We search 11 crystals of space group R3 for a minimum direct gap of 1.63 eV, within 0.20 eV, calculating one candidate at a time with HSEsol in VASP. The structures used here had been relaxed with r2SCAN in a previous step. The mean atomic mass of each candidate is already known and is listed below.

| candidate | mean atomic mass (u) |
|---|---|
| BaTiFe2O6 | 39 |
| Sc2GaInSe6 | 75 |
| TiCd2SnO6 | 49 |
| Sc2GaInO6 | 37 |
| Mg2GeSnO6 | 34 |
| NaTi2BiO6 | 42 |
| Mg2HfGeO6 | 40 |
| Mg2TiGeO6 | 27 |
| Mg2SiGeO6 | 25 |
| GaIn3S6 | 61 |
| Sc2GaInS6 | 47 |

The choice is guided by earlier results for crystals of space group R3, in which a higher mean atomic mass mostly coincides with a smaller minimum direct gap.

The first candidate is Mg2TiGeO6, with a minimum direct gap of 4.79 eV. Being above the target, this calls for a higher mean atomic mass. TiCd2SnO6, at 49 u, gives 3.84 eV. Above the target, the search moves to a higher mean atomic mass and takes Sc2GaInSe6 (75 u). This gives 1.62 eV. With a result inside the tolerance, this is the crystal sought, found after three runs.